# The pressure at which MgZnSi2N4 (Pc) reaches a target minimum direct gap

Using r2SCAN+rVV10 in the unnamed plane-wave code, we look for the pressure at which the minimum direct gap of MgZnSi2N4 (Pc) comes to 4.96 eV, with a tolerance of 0.04 eV. Only the settings 0, 5, 10 and 20 GPa are open to us for calculations.

At 0 GPa, our first run yields 4.58 eV. I start at one end of the range, and the result falls short. This leaves settings on one side only. With 5 GPa, the value becomes 4.79 eV. Drawing a straight line through the last two results, we place the target at about 9.0 GPa. At 10 GPa, the nearest setting we can use, the result is 4.98 eV. This lies within the tolerance of the target, so the search ends after three runs.